Which of the 11 crystals of three elements has a minimum direct gap of 5.208 eV? A result within 0.100 eV is accepted, and the minimum direct gap is obtained for each candidate separately from PBEsol+U calculations in VASP 6.6.1.

Values of mean atomic mass, already available for all candidates, are listed here.

| candidate | structure | mean atomic mass (u) |
|---|---|---|
| MgAs2O6 | C2/m | 30.02 |
| Mg2GeO4 | I-42d | 26.46 |
| Si3GeO8 | P2/m | 23.74 |
| Hf3GeO8 | P2/m | 61.34 |
| ZnPbS2 | P3m1 | 84.17 |
| CaSO4 | F-43m | 22.69 |
| ZnSiAs2 | I-42d | 60.83 |
| In6TeO12 | R-3 | 53.08 |
| LiCoO2 | R-3m | 24.47 |
| CaTiO3 | cubic perovskite | 27.19 |
| SrZrO3 | I4/mcm | 45.37 |

Earlier results for crystals of three elements show that those with a higher mean atomic mass mostly have a smaller minimum direct gap. This is used to guide the choice of the next candidate.

A first calculation is made for Hf3GeO8, giving 2.477 eV. As the result is too low, CaSO4 is taken next, its mean atomic mass of 22.69 u being lower. The calculation gives 5.182 eV. Since the target of 5.208 eV is met within the tolerance, this crystal is taken as the answer.